### Search over biaxial strain in the (001) plane for a chosen density of Cd4TeSeS2 (Cm)

The aim was to find the biaxial strain in the (001) plane at which the density of Cd4TeSeS2 (Cm) reached 5.32 g/cm³, within 0.01 g/cm³. Calculations with r2SCAN in VASP 6.6.1 were used. Runs were possible only at -3, -2, -1 and 0 %.

The first run, at -3 %, gave 5.37 g/cm³.

The last value came out too high. As stretching a crystal usually lowers its density, the appropriate side was clear, and -2 % produced 5.32 g/cm³.

This was close enough to 5.32 g/cm³ to end the search. In total it took two runs.